Among 10 crystals of space group P4/mmm, we looked for a crystal whose longitudinal speed of sound came to 5.813 km/s, to within 0.080 km/s, running r2SCAN in the unnamed code for one candidate at a time.

The table below gave the volume per atom for every candidate, taken from earlier calculations.

```json
[
  {"candidate": "LaYGa2O6", "volume per atom (Å³)": 11.29},
  {"candidate": "Ge2SnPbSe4", "volume per atom (Å³)": 25.60},
  {"candidate": "Ga2Ru", "volume per atom (Å³)": 16.72},
  {"candidate": "TiTaRu2", "volume per atom (Å³)": 15.03},
  {"candidate": "Hf2SiC", "volume per atom (Å³)": 15.76},
  {"candidate": "ZrHfN2", "volume per atom (Å³)": 11.82},
  {"candidate": "Sc3GaN4", "volume per atom (Å³)": 10.96},
  {"candidate": "TiAgIr2", "volume per atom (Å³)": 14.88},
  {"candidate": "Al2CoRu", "volume per atom (Å³)": 12.35},
  {"candidate": "Ta2Al5Rh", "volume per atom (Å³)": 15.59}
]
```

We relied on a trend from earlier results for crystals of space group P4/mmm: a larger volume per atom mostly came with a lower longitudinal speed of sound.

We started with LaYGa2O6, which gave 7.226 km/s. It was too high, so we went for a crystal with a larger volume per atom. That was Ta2Al5Rh, at 15.59 Å³, and it came out at 5.774 km/s. So this was the crystal we had been looking for.